This search uses PBE0@PBE in GPAW to find out at which pressure the band gap of ZrHf3O8 (Cmmm) comes to 6.13 eV, within 0.01 eV. The structures used here had been relaxed beforehand with a different method, r2SCAN. The available settings are limited to 0, 5, 10 and 15 GPa.

Run one is at 15 GPa and comes out at 6.27 eV. Run one used an extreme setting, and its value was too high. That leaves settings on one side only, and 10 GPa comes next, giving 6.23 eV. A linear estimate from the last two runs points to about -2.5 GPa. The closest setting we can use is 0 GPa, and it gives 6.13 eV. That is within tolerance of the target, so the search stops here after three runs.